### Search over pressure for a target density in AlNi (CsCl type)

The question here is at which pressure the density of AlNi (CsCl type) reaches 6.46 g/cm³, within 0.02 g/cm³. We answer it with calculations using r2SCAN in VASP. Calculations are available only at the following settings: 0, 4, 8 and 12 GPa.

The first run, at 0 GPa, gives 6.07 g/cm³. At this point the result is too low. It is known that pressure raises the density. The search therefore continues with 8 GPa, and the value becomes 6.33 g/cm³. A straight line through the last two runs reaches the target at about 12.0 GPa. The nearest setting available is 12 GPa, which gives 6.45 g/cm³. Since this is within the tolerance, the search is complete.